Finding the biaxial strain in the (11-20) plane that gives Hf3Ru3As2P (P-6) a target strain normal to the plane

We looked for the biaxial strain in the (11-20) plane that brings the strain normal to the plane of Hf3Ru3As2P (P-6) to 1.2 % (tolerance 0.2 %), calculating with PET-MAD-S 1.6 in UPET 0.3.1. We can carry out calculations at -3, -1.5, +1.5 and +3 %, and at no other settings.

Starting at +3 %, we obtain -2.2 %. The value so far is too low. Since a crystal that is stretched in a plane usually gets thinner across it, the next run uses -1.5 %, which gives 1.3 %. That meets the tolerance, and the search finishes after two runs.